Search over biaxial strain in the (001) plane for a target volume per atom in Ge2SiN4 (P2_1/m)

For Ge2SiN4 (P2_1/m), runs with MACE-MPA-0 in MACE search for the biaxial strain in the (001) plane that brings the volume per atom to 12.081 Å³, within 0.020 Å³. Runs are possible only at 0, +1, +2 and +3 %.

A first calculation at 0 % returns 11.931 Å³. It is known that stretching a crystal usually gives it more volume. With the current value too low, that points to +1 %, and the run there gives 12.074 Å³. The target of 12.081 Å³ is met within the tolerance, and the search is complete after two runs.